Using B3LYP in VASP 6.6.1, we calculated the band gap of one candidate at a time, looking among 14 crystals that contain germanium for a value of 4.67 eV within 0.20 eV. Before these calculations, the crystal structures had been relaxed with PBEsol.

The mean atomic mass of each candidate was already known and was listed in the table below.

| candidate | structure | mean atomic mass (u) |
|---|---|---|
| GeSnTeSe | R3m | 99 |
| Hf2SiGeO8 | I-4m2 | 49 |
| SiGe3 | R3m | 61 |
| Si2GeN4 | Pm | 26 |
| GeSnTe2 | R-3m | 112 |
| TiSi4GeN8 | F-43m | 25 |
| Si7Ge8Sn | P-4m2 | 56 |
| SrTi2GeO6 | P4/mmm | 35 |
| Ge3N4 | P6_3/m | 39 |
| SiGeAs2O | Cc | 53 |
| TiGeO4 | P-4m2 | 31 |
| Ti4GeSnO12 | C2 | 32 |
| TiGeO4 | Pnc2 | 31 |
| GeO2 | P4_2/mnm | 35 |

For crystals that contain germanium, earlier results indicated that a higher mean atomic mass mostly went with a smaller band gap. We used this to choose among the candidates. The search started with Si7Ge8Sn. Its band gap was 1.47 eV. The last value fell short of the target, so TiSi4GeN8, with its lower mean atomic mass of 25 u, was calculated next, giving 4.80 eV. With the value inside the tolerance around the target of 4.67 eV, this crystal was the answer, found after two runs.